## Finding the pressure at which ScAlBi2O6 (P4/mmm) reaches a chosen density

Calculations with PET-OMAD-S in UPET 0.3.1 are used to find out which pressure brings the density of ScAlBi2O6 (P4/mmm) to 8.266 g/cm³, to within 0.010 g/cm³. Calculations can only be carried out at the following settings: 0, 1.5, 3 and 6 GPa.

The search starts at 1.5 GPa, where the result is 8.307 g/cm³. At this stage the value is too high. Since pressure raises the density, the search moved to 0 GPa, and the calculation there gave 8.238 g/cm³. Between 0 GPa and 1.5 GPa there are no further settings to try, and the target of 8.266 g/cm³ lies between their results without either being within the tolerance. The closest result is 8.238 g/cm³, obtained with 0 GPa. A straight line between the two points crosses the target at about 0.6 GPa.